We want a mean nearest-neighbour distance of 2.460 Å for RuGe (P2_13), within 0.001 Å. The setting to change is the biaxial strain in the (111) plane. All runs are PBEsol calculations in VASP. The choice is limited to -2, -1, 0, +1 and +2 %. A run at a setting in between is not possible.

The first setting is 0 %. It gives 2.453 Å.

The last run gives a value that is too low. The next setting follows from the fact that stretching a crystal usually moves its atoms apart. It is +1 %, and it gives 2.458 Å.

Still not there. We continue in the same direction to +2 %, which gives 2.461 Å.

It is within the tolerance. So three runs were enough to reach the target.

Each run is shown below, in the order in which it was made.

| strain (%) | mean nearest-neighbour distance (Å) |
|---|---|
| 0 | 2.453 |
| 1 | 2.458 |
| 2 | 2.461 |